Finding the pressure that gives Ge3N4 (I-43d) its desired band gap

Calculations with PBEsol, performed in GPAW 26.7.0, are used to locate the pressure at which Ge3N4 (I-43d) has a band gap of 2.029 eV, within 0.020 eV. Calculations are available only at the following settings: 0, 2, 4 and 6 GPa.

The first run, at 0 GPa, gives 1.924 eV. The search began at the very edge of the available settings, and that first result fell short. The next step was therefore 2 GPa, and it produced 2.039 eV. The result falls within the tolerance, which concludes the search. Between the runs, the value should pass through exactly 2.029 eV at approximately 1.83 GPa.